This section searches 10 crystals of space group P-43m for one with a minimum direct gap of 0.85 eV, within 0.07 eV, calculating one candidate at a time with PBEsol in GPAW.

Earlier calculations give the following values of formation energy for the candidates.

\begin{tabular}{lr}
\hline
candidate & formation energy (eV/atom) \\
\hline
Rb4ZrSe4 & -1.2062 \\
Tl4SnS4 & -0.2865 \\
CaLi3GaTe4 & -0.7136 \\
Rb4GeS4 & -0.9895 \\
Cu4SeO & -0.0802 \\
TaCu3Te4 & -0.2289 \\
Ga4As3P & -0.3209 \\
Ag4SO & -0.0144 \\
Rb4HfSe4 & -1.1972 \\
Cu4SO & -0.1957 \\
\hline
\end{tabular}

Since earlier results for crystals of space group P-43m show a smaller minimum direct gap mostly where the formation energy is higher, the candidates are chosen with this in mind.

For Rb4ZrSe4, the first candidate, the result is 2.65 eV. This is too high, so a crystal with a higher formation energy comes next: Cu4SeO, whose formation energy is -0.0802 eV/atom. It gives 1.13 eV. Since the result is too high, the next candidate has a higher formation energy. Ag4SO, with -0.0144 eV/atom, gives 0.80 eV. Since the result falls within the tolerance of the target, this crystal is the answer and the search ends.